We want to find the biaxial strain in the (0001) plane at which ZrTaW4N6 (P3m1) has a density of 14.390 g/cm³, to within 0.010 g/cm³, using PBEsol calculations in VASP. Calculations are available only at the following settings: 0, +0.5, +1 and +1.5 %.

At +1.5 %, the first run gives 14.309 g/cm³. The value so far is too low. Since stretching a crystal usually lowers its density, the next setting to try is +0.5 %, which gives 14.473 g/cm³. Following a straight line through the previous two results leads to about +1.01 %, so the next run is at +1 %. It gives 14.393 g/cm³. This is close enough to 14.390 g/cm³ to end the search, which took three runs in total.

It is useful to see these runs side by side, so the table below repeats each of them in the order in which it was made.

| strain (%) | density (g/cm³) |
|---|---|
| 1.5 | 14.309 |
| 0.5 | 14.473 |
| 1 | 14.393 |